### Exercise: tuning the lattice parameter b of Cd4Te2SeS (Cm) through the share of Cd replaced by Zn

The task is to find the share of Cd replaced by Zn that brings the lattice parameter b of Cd4Te2SeS (Cm) to 4.30 Å, within 0.02 Å. Each run is a calculation with PET-OMat-S in UPET. The calculations are limited to the settings 0, 12.5, 50, 87.5 and 100 %.

The first run is at 0 %. It gives 4.49 Å.

The first setting lies at the end of the range. Its value is too high. So the search continues on the one side that is left, with 50 %. This gives 4.31 Å.

This is within the tolerance. The search ends here.